The question here is which of 15 boron-doped crystals that contain germanium has a maximum gap near the Fermi level of 0.45 eV, within 0.10 eV. The maximum gap near the Fermi level is calculated one candidate at a time with PBE in VASP. The following table shows the distance to the site's neighbours of the candidates, which is known from earlier calculations.

```
candidate  crystal structure                     defect  mean distance to neighbours (Å)
SiGeO4                  P2_1  B-doped, cell of 24 atoms                           1.4657
SiGe                     R3m  B-doped, cell of 32 atoms                           2.1283
GeC7                   P-43m  B-doped, cell of 64 atoms                           1.6127
Si2GeN4                I-42d  B-doped, cell of 28 atoms                           1.6231
Si11Ge                  P3m1  B-doped, cell of 48 atoms                           2.1065
Si7Ge                    R3m  B-doped, cell of 32 atoms                           2.1050
Mg2GeSnO6                 R3  B-doped, cell of 40 atoms                           2.0238
Ge3N4                 P6_3/m  B-doped, cell of 28 atoms                           1.6225
Si3GeC4                 P3m1  B-doped, cell of 32 atoms                           1.9665
Si3Ge3N8                  R3  B-doped, cell of 28 atoms                           1.6288
BaHgGeSe4               Ama2  B-doped, cell of 28 atoms                           2.0765
ZnGeO3                   R-3  B-doped, cell of 40 atoms                           1.4160
Si6GeC5                 P31m  B-doped, cell of 36 atoms                           1.9612
Si7Ge3                   R3m  B-doped, cell of 30 atoms                           2.1184
Si5GeC6                 P3m1  B-doped, cell of 48 atoms                           1.9712
```

Earlier results for boron-doped crystals that contain germanium show that those with a larger distance to the site's neighbours mostly have a lower value of the maximum gap near the Fermi level. This was used to guide the choice of candidates. The first candidate is B-doped Si6GeC5, and its maximum gap near the Fermi level comes out as 1.15 eV. This is too high, so the next candidate has a larger distance to the site's neighbours: B-doped SiGe, with 2.1283 Å. It gives 0.33 eV. The last two results give a straight line. The target lies at a distance to the site's neighbours of about 2.1038 Å. Of the candidates left, B-doped Si7Ge is closest (2.1050 Å). It gives 0.44 eV. This result is close enough to the target of 0.45 eV, so the search ends with this crystal after three runs.